Question: which of 10 crystals that contain arsenic has a mean nearest-neighbour distance of 2.63 Å, within 0.01 Å? Method: r2SCAN in VASP 6.6.1, one candidate per run. Known values of mean atomic mass for the candidates:

| candidate | mean atomic mass (u) |
|---|---|
| NaZn4As3 (P4/mmm) | 64 |
| Al3BiSbAs (P3m1) | 81 |
| Al2Ga2SbAs2P (Aem2) | 62 |
| Al5SbAs2P2 (R3m) | 47 |
| GaAl3As4 (Pm) | 56 |
| Zn2Ge2As3P (C2) | 66 |
| In3SbAsP (Cm) | 95 |
| Lu3AsSe3 (R3m) | 120 |
| Cu3AsSe4 (Pmm2) | 73 |
| TaAsP (C2/m) | 96 |

For crystals that contain arsenic, the mean atomic mass and the mean nearest-neighbour distance mostly rise together. Earlier results show this. The choice of the next candidate follows it. The first run is for Al5SbAs2P2. Its mean nearest-neighbour distance is 2.43 Å. This is too low. A crystal with a higher mean atomic mass is next: Al3BiSbAs, with 81 u. It gives 2.59 Å. A linear estimate from the last two results gives a mean atomic mass of about 90 u. The closest remaining candidate is In3SbAsP, at 95 u. The result is 2.62 Å. This crystal is the one sought. The search ends.